# Finding the biaxial strain in the (001) plane that gives Si5GeN8 (Pm) a desired density

Calculations with PET-MAD-S 1.6 in UPET are used to determine the biaxial strain in the (001) plane at which Si5GeN8 (Pm) reaches a density of 3.68 g/cm³, allowing a deviation of 0.01 g/cm³. Calculations are available only at -4.5, -3, -1.5 and 0 %, so the answer can be given only in terms of these settings.

The first setting tried is 0 %, which gives 3.61 g/cm³.

It is established that stretching a crystal usually lowers its density. As the value found up to this point is too low, the search continued at −1.5 %, where the calculation gave 3.68 g/cm³. The result is thus within the tolerance, which concludes the search after two runs.